## The volume per atom of ZnS (R3m) as a function of strain along [11-20] under uniaxial stress

The question is this. At which strain along [11-20] under uniaxial stress does the volume per atom of ZnS (R3m) reach 19.14 Å³, within 0.01 Å³? We answer it with calculations using PBEsol in VASP. The choice is restricted. Runs are possible at -3.6, -2.4, -1.2 and 0 %, and not at values in between.

The search begins at -3.6 %, and this run gives 18.94 Å³. Here the result is too low. Since stretching a crystal usually gives it more volume, we can tell where to look rather than guess. The next run uses -1.2 %, and it yields 19.14 Å³. That is close enough to 19.14 Å³, and we can stop here.